Here we search for one setting. What thickness of a film with (110) faces brings the minimum direct gap of InCuSe2 (I-42d) to 0.74 eV? We accept any result within 0.04 eV. The runs use GPAW with PBE. The crystal structures were relaxed beforehand, with PBEsol. We can only run the calculation at a fixed set of settings. These are 4.1, 6.1, 8.2 and 10.2 Å.

Run one, at 4.1 Å, gives 1.41 eV. We started at the extreme setting. The value was too high. So we can only move in one direction, and 6.1 Å comes next. It gives 1.01 eV. The value improved but has not reached the target. We push on to 8.2 Å. This gives 0.72 eV. The result lies within the tolerance. The search is over after three runs.